Which of the crystals that contain hafnium has the wanted shear modulus

One of 11 crystals that contain hafnium is to be found whose shear modulus is 46 GPa, to within 3 GPa. PET-MAD-S 1.6 calculations in UPET treat one candidate at a time. From earlier calculations, the candidates have the following formation energies:

```
candidate	formation energy (eV/atom)
ZrHf (Cm)	-0.010
Hf2TiNbN4 (Imma)	-1.732
Hf2TiVSi8 (Cm)	-0.462
ZrHfIn2N4 (Imma)	-0.886
Hf3SnTeSe2S5 (Cm)	-1.318
ZrHfSi2 (Pmc2_1)	-0.922
HfZn3AlGa2 (C2/c)	-0.168
HfTaSi2 (Pmmm)	-0.300
ZrHfTiN3 (P2/m)	-1.939
ZrHf2N4 (spinel)	-1.918
HfTiV2Zn12 (I4/mmm)	-0.166
```

Guide: among crystals that contain hafnium, earlier results link a higher formation energy with a lower shear modulus in most cases.

1. Starting with ZrHf, the calculation gives 42 GPa.
2. Since the value is too low, the next candidate has a lower formation energy: HfZn3AlGa2, with -0.168 eV/atom. Result: 48 GPa.

With this result the target 46 GPa is met, and this crystal is the answer.